### Identifying a crystal with the target defect formation energy among point defects in crystals that contain niobium

The aim is to find, among 10 point defects in crystals that contain niobium, a crystal whose defect formation energy is within 0.200 eV of 4.574 eV. Each candidate is calculated in turn with PBEsol in VASP.

The table lists the outward shift of the neighbours of each candidate from previous calculations.

| candidate | crystal structure | defect | mean outward shift of neighbours (Å) |
|---|---|---|---|
| TiTa2NbC4 | R3m | Ti-on-Ta antisite (site 2 of 2), cell of 32 atoms | -0.017 |
| Nb2MoN3 | P-6m2 | Nb vacancy, cell of 23 atoms | 0.070 |
| Nb3CN2 | P-6m2 | Nb vacancy (next to 3 C and 3 N), cell of 23 atoms | 0.114 |
| Zr3NbC4 | R-3m | Zr vacancy (site 1 of 2), cell of 31 atoms | 0.074 |
| Na2NbBiO6 | R3 | O vacancy (site 1 of 2), cell of 29 atoms | -0.046 |
| TaNbC2 | P-6m2 | Nb vacancy, cell of 31 atoms | 0.034 |
| TiTa3Nb2C3 | Cm | C vacancy (next to 1 Nb and 5 Ta), cell of 26 atoms | 0.002 |
| NbSi2 | P6_222 | Si vacancy, cell of 26 atoms | -0.024 |
| ScNbGe2O8 | I-4 | O vacancy (site 2 of 2), cell of 23 atoms | -0.413 |
| Ti3NbC2 | Imm2 | Nb vacancy, cell of 23 atoms | 0.025 |

Among point defects in crystals that contain niobium, a larger outward shift of the neighbours has mostly gone with a higher defect formation energy in earlier results. The choice is guided by this.

1. The Zr vacancy in Zr3NbC4 comes first and gives 8.523 eV.
2. A smaller outward shift of the neighbours should lower the result, so the Si vacancy in NbSi2 (-0.024 Å) is calculated next, giving 1.948 eV.
3. A straight line through the last two points gives an outward shift of the neighbours of about 0.015 Å. We take the Nb vacancy in Ti3NbC2, whose outward shift of the neighbours of 0.025 Å is nearest among those left, and obtain 4.573 eV.

This result is within tolerance of the target, so this is the crystal sought.